We want the share of S replaced by Se at which GaAg2BS4 (I-4) has a density of 5.751 g/cm³, give or take 0.060 g/cm³. To find it we run PET-OMAD-S calculations with UPET. Keep in mind, though, that runs are possible at 0, 25, 50, 75 and 100 % and nowhere in between.

Our opening run at 100 % yields 5.936 g/cm³. The first run lay at the limit of the available settings, and its value is too high. Of the settings left, 75 % is taken next. The result is 5.731 g/cm³. That result is within the tolerance, and the search ends. Between the runs, an interpolation puts the exact value of 5.751 g/cm³ at about 77.4 %.